Calculations with PBEsol+D3(BJ) in GPAW are used to find, among 10 sheets that contain selenium, a crystal whose band gap equals 1.91 eV to within 0.05 eV. Only one candidate is calculated at a time. For each candidate, the mean nearest-neighbour distance has been obtained in earlier calculations. These values are collected in the table below.

| candidate | form | mean nearest-neighbour distance (Å) |
|---|---|---|
| Ga2TeSe | turned 180°, Se over a hollow | 2.49 |
| Al2SeS | single layer | 2.37 |
| HgSnSe2 | single layer | 2.66 |
| SnPbSe2 | single layer | 2.74 |
| BiSbTeSe2 | single layer | 2.86 |
| GaSe | single layer | 2.44 |
| SbAsTe2Se | single layer | 2.81 |
| BiSbTe2Se | single layer | 2.94 |
| In2SeS | single layer | 2.56 |
| Sn3Se2S4 | single layer | 2.58 |

Earlier results for sheets that contain selenium show that those with a larger mean nearest-neighbour distance mostly have a smaller band gap. This was used to guide the choice of candidates.

The calculation for HgSnSe2, chosen as the first candidate, gives 0.33 eV. This result is too low, so a crystal with a smaller mean nearest-neighbour distance is taken next: Al2SeS, with a mean nearest-neighbour distance of 2.37 Å. It gives 2.01 eV. Assuming a linear relation between the last two points, the target corresponds to a mean nearest-neighbour distance of roughly 2.39 Å. Among the candidates left, GaSe is closest at 2.44 Å, and it yields 2.30 eV. For GaSe, the deviation from the target increased rather than decreased, indicating that the mean nearest-neighbour distance does not fully account for the result. The search proceeds nonetheless. As the value exceeds the target, a candidate with a larger mean nearest-neighbour distance is chosen, namely In2SeS (2.56 Å), which yields 1.93 eV. This crystal is thus the one sought, and no further candidates were calculated. In total, four runs were made.